The question is which share of S replaced by Te brings the mean nearest-neighbour distance of W2MoSe2S4 (single layer) to 2.4145 Å, with a tolerance of 0.0100 Å. It is answered with Stillinger-Weber calculations in LAMMPS 22 Jul 2025. Results can be obtained for 0, 25, 50, 75 and 100 %, and for no setting in between or beyond.

A first run at 25 % yields 2.4554 Å. A second run at 50 % is needed to establish the direction, since the first value is too high. It gives 2.5054 Å. A linear estimate based on the last two runs gives roughly 5 %. The next run uses 0 %, nearest to that, and yields 2.4120 Å. This is within the tolerance, and the search ends here.